The mean nearest-neighbour distance of TaNbP2 (P-6m2) as a function of pressure

The aim was to find the pressure at which the mean nearest-neighbour distance of TaNbP2 (P-6m2) came to 2.517 Å, within 0.003 Å. The runs used r2SCAN+rVV10 in the unnamed code. Only a fixed set of settings was available for the simulations: 0, 4, 8 and 16 GPa.

Starting at 0 GPa, the calculation returned 2.532 Å. The value so far was too high. Since pressure usually brings the atoms closer together, the next run used 4 GPa, which gave 2.517 Å. This matched 2.517 Å closely enough, and the search was complete.